The task is to find, among 14 crystals that contain ruthenium, one with a shear modulus of 172.96 GPa (within 5.00 GPa). Candidates are calculated one by one using PBE in CP2K.

From earlier calculations, we already know the volume per atom of every candidate. The table lists them.

| candidate | volume per atom (Å³) |
|---|---|
| HfRu2Ge (P4/mmm) | 15.617 |
| RhRu (P4/mmm) | 14.051 |
| Rh3Ru (Cu3Au type) | 14.125 |
| NbRuSb (half-Heusler) | 20.095 |
| AlRu2Mo (Heusler) | 14.278 |
| TiRuTe (half-Heusler) | 19.549 |
| Al2RhRu (Heusler) | 13.525 |
| LiIn2Ru (Heusler) | 17.607 |
| RuSe2 (Pnnm) | 18.928 |
| Hf2NiRu (Heusler) | 16.639 |
| HfRu (CsCl type) | 17.108 |
| ZrRu (CsCl type) | 17.646 |
| RhRu3 (Cu3Au type) | 14.002 |
| Al2CuRu (P4/mmm) | 13.494 |

For crystals that contain ruthenium, the volume per atom and the shear modulus have mostly moved in opposite directions in earlier results. So we pick candidates with that in mind.

Candidate one is RhRu3, which gives 197.13 GPa. The last result sits above the target. Next comes HfRu2Ge, with its larger volume per atom of 15.617 Å³, and it gives 68.94 GPa. Drawing a straight line through the last two results, the target should lie near a volume per atom of 14.307 Å³. The closest remaining candidate is AlRu2Mo (14.278 Å³), which gave 84.99 GPa. The value falls short, so we pick RhRu, with a smaller volume per atom of 14.051 Å³. Its result is 180.37 GPa. Since the result is too high, we turn to Rh3Ru, which has a larger volume per atom (14.125 Å³). It gives 170.31 GPa. This is the crystal we were looking for, so the search stops here.